# Which of the films that contain antimony has the wanted band gap

We look among 16 films that contain antimony for one with a band gap of 1.323 eV, within 0.100 eV. The band gap is calculated with PBEsol in the unnamed plane-wave code, one candidate after another. For each candidate, the mean nearest-neighbour distance is already known from earlier calculations, and we list it below.

```json
[
  {"candidate": "CaMg2Sb2(10-11)", "crystal structure": "P-3m1", "film": "14.2 Å", "mean nearest-neighbour distance (Å)": 2.8655},
  {"candidate": "Al4SbP3(11-20)", "crystal structure": "R3m", "film": "8.0 Å", "mean nearest-neighbour distance (Å)": 2.3770},
  {"candidate": "ZnSb(001)", "crystal structure": "Pbca", "film": "4.0 Å", "mean nearest-neighbour distance (Å)": 2.5238},
  {"candidate": "Ga2BSbAs2(11-20)", "crystal structure": "P3m1", "film": "3.9 Å", "mean nearest-neighbour distance (Å)": 2.2324},
  {"candidate": "In3SbAsP(100)", "crystal structure": "Imm2", "film": "4.4 Å", "mean nearest-neighbour distance (Å)": 2.5751},
  {"candidate": "KNa2SbS4(001)", "crystal structure": "I-42m", "film": "3.9 Å", "mean nearest-neighbour distance (Å)": 2.5830},
  {"candidate": "YScSb(100)", "crystal structure": "P4/nmm", "film": "8.6 Å", "mean nearest-neighbour distance (Å)": 3.0103},
  {"candidate": "LuScSb(101)", "crystal structure": "–", "film": "7 Å, Lu at the surface", "mean nearest-neighbour distance (Å)": 2.9489},
  {"candidate": "KSbO3(10-11)", "crystal structure": "R-3", "film": "4.5 Å", "mean nearest-neighbour distance (Å)": 2.0660},
  {"candidate": "MnSb(11-20)", "crystal structure": "NiAs type", "film": "4.0 Å", "mean nearest-neighbour distance (Å)": 2.5997},
  {"candidate": "AlIn2SbP2(100)", "crystal structure": "Imm2", "film": "4.2 Å", "mean nearest-neighbour distance (Å)": 2.4504},
  {"candidate": "In2Au3Sb5(11-20)", "crystal structure": "R3m", "film": "6.7 Å", "mean nearest-neighbour distance (Å)": 2.7228},
  {"candidate": "Pt2Bi3Sb(0001)", "crystal structure": "R-3", "film": "7.9 Å", "mean nearest-neighbour distance (Å)": 2.8152},
  {"candidate": "Al5SbAs3P(11-20)", "crystal structure": "R3m", "film": "4.0 Å", "mean nearest-neighbour distance (Å)": 2.3955},
  {"candidate": "Al2Ga3Sb4As(100)", "crystal structure": "Imm2", "film": "4.3 Å", "mean nearest-neighbour distance (Å)": 2.5540},
  {"candidate": "In5Sb2AsP2(11-20)", "crystal structure": "R3m", "film": "4.4 Å", "mean nearest-neighbour distance (Å)": 2.5822}
]
```

We know from earlier results that, within films that contain antimony, a larger mean nearest-neighbour distance usually comes with a smaller band gap, and we let this guide the choice.

We begin with MnSb(11-20), whose band gap comes out at 0.000 eV. The result lies below the target, and we therefore turn to a crystal with a smaller mean nearest-neighbour distance: Ga2BSbAs2(11-20), whose mean nearest-neighbour distance is 2.2324 Å. It gives 1.225 eV. With this value inside the tolerance, the search is complete after two runs, and this crystal is the one sought.